Calculations with LDA in SIESTA 5.4.2 are used to search 10 crystals that contain germanium for one whose band gap comes to 1.21 eV, allowing a deviation of 0.10 eV, with one candidate calculated at a time. The geometries were not relaxed anew here, but taken from an earlier relaxation with PBE. For all candidates the mean atomic mass is known in advance, as the following table shows.

| candidate | mean atomic mass (u) |
|---|---|
| Ni4SiGe3 (Pm) | 60 |
| Si3Ge10Sn3 (Imm2) | 73 |
| K2Au2GeSe4 (Fddd) | 96 |
| ZrHfSiGeO8 (I-4) | 42 |
| MgGeN2 (Pna2_1) | 31 |
| SiGe5N8 (F-43m) | 36 |
| ZnGeN2 (R3m) | 42 |
| In2SiGeO7 (Imma) | 40 |
| Ca9GeSn2O3 (P-3m1) | 48 |
| Si5Ge3 (P3m1) | 45 |

Previous results for crystals that contain germanium suggest an opposing trend: where the mean atomic mass is higher, the band gap is mostly smaller, and the search draws on this. The search opens with Si5Ge3, for which the band gap comes to 0.22 eV. This falls short of the target, and the search therefore turns to a crystal with a lower mean atomic mass, namely MgGeN2 (31 u). Its result is 2.62 eV. A linear estimate based on the last two results suggests a mean atomic mass of about 39 u. Of the remaining crystals, In2SiGeO7 (40 u) lies nearest to this, and its result is 1.16 eV. This crystal thus meets the target of 1.21 eV, which concludes the search.